Goal of this search: a density of states near the Fermi level of 0.183 states/eV per atom for La2Sn (P6_3/mmc), with a tolerance of 0.040 states/eV per atom. The setting varied is share of La replaced by Ca. Calculations use PBE in SIESTA. We may pick from 25, 50, 75 and 100 %. No other setting can be run.

The first run, at 25 %, gives 1.059 states/eV per atom. The first run used the setting at one end of the range. Its result was too high. Only settings on one side remain, so 50 % comes next. It gives 0.719 states/eV per atom.

Draw a straight line through the last two results. It hits the target at about 89 %. We run the nearest setting, 100 %, and get 0.166 states/eV per atom. That is close enough to 0.183 states/eV per atom. The search stops after three runs.